# Ta2O5 (C2/c): finding the pressure that gives the wanted lattice parameter c

This page records a search for the pressure that brings the lattice parameter c of Ta2O5 (C2/c) to 5.476 Å (tolerance 0.007 Å), using r2SCAN in the unnamed plane-wave code. Runs are possible at 0, 3, 6 and 9 GPa and at no other settings.

First run: 0 GPa, result 5.534 Å.

The result so far is too high. Since pressure usually shortens the lattice parameters, I moved to 3 GPa, which gives 5.497 Å.

Drawing a straight line through the last two results puts the target near 4.7 GPa. So next is 6 GPa, giving 5.462 Å.

I stopped here without a setting that works. The neighbours 3 GPa and 6 GPa give results on either side of 5.476 Å, and neither falls within the tolerance. 6 GPa comes closest with 5.462 Å. Interpolating linearly between them gives about 4.8 GPa.

I have put every run from the steps above into the following table, in the order they were made.

| pressure (GPa) | c (Å) |
|---|---|
| 0 | 5.534 |
| 3 | 5.497 |
| 6 | 5.462 |